We search among 11 crystals of space group C2/m that contain sulfur for one with a density of 2.366 g/cm³ within 0.100 g/cm³, computing one candidate after the other with PET-MAD-S 1.6 in UPET 0.3.1. For each candidate, the mean atomic mass is already known:

| candidate | mean atomic mass (u) |
|---|---|
| In4TeS3 | 85 |
| CuSbS2 | 62 |
| Na6LiAgS4 | 32 |
| Pb6Te3Se2S | 151 |
| GaInS3 | 56 |
| KCu3S2 | 49 |
| Sn7Se5S2 | 92 |
| Zr2TiSnS8 | 50 |
| Cd8Se5S3 | 87 |
| Zr2PtSnS8 | 63 |
| Li2Pd2PtSN8 | 40 |

To choose candidates, we use a trend from earlier results: among crystals of space group C2/m that contain sulfur, a higher mean atomic mass mostly comes with a higher density.

CuSbS2 comes first. Its density is 5.478 g/cm³. Too high, so we turn to a lower mean atomic mass and pick Na6LiAgS4 (32 u). The result is 2.303 g/cm³. That matches the target 2.366 g/cm³ within the tolerance, and the search stops at this crystal after two runs.